## Finding a crystal of the desired longitudinal speed of sound among crystals of space group Im-3m

Calculations with r2SCAN in the unnamed code were made one candidate at a time to find which of 13 crystals of space group Im-3m had a longitudinal speed of sound of 2.8 km/s, with a tolerance of 0.2 km/s.

Earlier calculations had already given the mean nearest-neighbour distance for every candidate. These values are collected below.

```
candidate  mean nearest-neighbour distance (Å)
Al4Co3Ru                                  2.49
La4Mg3Zn                                  3.39
Al4Ni3Ru                                  2.51
Y3ScCu4                                   2.95
Li4MgHg3                                  2.85
Li4Mg3Bi                                  2.98
Al4CoRu3                                  2.56
La4MgZn3                                  3.29
K4I3Cl                                    3.63
TaW7                                      2.76
Al4Rh3Ru                                  2.58
Sc4Al3Ru                                  2.88
Nb3W5                                     2.78
```

Earlier results for crystals of space group Im-3m had shown that those with a larger mean nearest-neighbour distance mostly had a lower longitudinal speed of sound, and this guided the choice. Starting with Nb3W5, the calculation gave 5.2 km/s. This was too high, so a crystal with a larger mean nearest-neighbour distance was taken next: La4MgZn3, whose mean nearest-neighbour distance was 3.29 Å. It gave 3.6 km/s. A straight line through the last two results put the target at a mean nearest-neighbour distance of about 3.55 Å. Of the candidates left, K4I3Cl came nearest, at 3.63 Å, and it gave 2.8 km/s. With this, the crystal in question had been found, and the search concluded.